# The transverse strain of ZnPt6Sn (P4/mmm) as a function of strain along [001] under uniaxial stress, with a search for a target value

Using PBE in VASP, I searched for the strain along [001] under uniaxial stress that gives ZnPt6Sn (P4/mmm) a transverse strain of 0.942 %, within 0.090 %. The available settings are -2.4, -1.2, +1.2 and +2.4 %, and I have no runs between them.

Starting at -1.2 %, I get 0.467 %. Because a crystal that is stretched in one direction usually shrinks across it and the current value is too low, the next setting to try is -2.4 %. It gives 0.976 %. This result is within the tolerance, which ends the search after two runs.